This entry follows a search through 9 crystals of two elements for a band gap of 4.93 eV, within 0.20 eV. Each candidate is calculated in turn with DD-PBE0, using VASP. All geometries were relaxed with r2SCAN first, and the values here were calculated on those. The table below gives the known mean atomic mass of each candidate.

| candidate | structure | mean atomic mass (u) |
|---|---|---|
| NaN3 | C2/m | 16 |
| ZnO | P4_2/mnm | 41 |
| Na3P | ReO3 type | 25 |
| ZnS | zinc blende | 49 |
| SrH2 | Pnma | 30 |
| BeSe | zinc blende | 44 |
| BeO | P4_2/mnm | 13 |
| CaH2 | Pnma | 14 |
| KN3 | R-3m | 20 |

Among crystals of two elements, a higher mean atomic mass has mostly gone with a smaller band gap in earlier results, and the search uses that as a guide.

A first calculation for ZnO gives a band gap of 2.55 eV.

Too low. We move to a lower mean atomic mass and try SrH2 (30 u), which gives 4.79 eV.

That matches the target of 4.93 eV, so the search ends here.